For ZnGeN2 (Pna2_1), the thickness of a film with (100) faces is varied until the surface energy reaches 1.757 J/m² within 0.008 J/m², with each run calculated by PBEsol in GPAW. At settings other than 5.4, 8.2, 10.9 and 13.6 Å, no runs could be done.

The search begins at 13.6 Å, and the result there is 1.791 J/m². With the first run at the limit of the range and its value too high, only the settings on the far side were left to try. 8.2 Å came next and gave 1.760 J/m². This is within the tolerance, so the search ended after two runs.